Which of 10 films that contain gallium has a surface energy of 0.34 J/m², to within 0.02 J/m²? To answer this, the surface energy is calculated for individual candidates in turn, using MACE-MPA-0 in MACE 0.3.16.

The following table summarises the mean nearest-neighbour distance of the candidates, taken from earlier calculations.

| candidate | crystal structure | film | mean nearest-neighbour distance (Å) |
|---|---|---|---|
| AlGaCu2O4(10-10) | P-3m1 | 5.0 Å | 1.87 |
| Ga3In2Sb5(100) | Imm2 | 4.4 Å | 2.68 |
| Ga2InSbAs2(11-20) | P3m1 | 8.6 Å | 2.53 |
| AlGa2Sb3(100) | Imm2 | 8.8 Å | 2.66 |
| AlGaSbAs(11-20) | P3m1 | 10.6 Å | 2.53 |
| BaCaGa4P4(11-20) | P-3m1 | 5.9 Å | 2.48 |
| LiGaO2(110) | P4/mmm | 6.4 Å | 1.95 |
| LaGaO3(11-20) | R-3c | 8.4 Å | 2.03 |
| Al3GaPN3(11-20) | P3m1 | 8.2 Å | 1.93 |
| AlGa3As2P2(010) | Cm | 8.0 Å | 2.37 |

Previous results for films that contain gallium suggest that a larger mean nearest-neighbour distance is mostly accompanied by a lower surface energy. The next candidate is chosen on this basis. The first candidate is Al3GaPN3(11-20), whose surface energy comes out as 1.06 J/m². Since the result exceeds the target, the next candidate should have a larger mean nearest-neighbour distance. This is Ga3In2Sb5(100) (2.68 Å), which gives 0.35 J/m². This crystal matches the target of 0.34 J/m² within the tolerance. The search ends after two runs.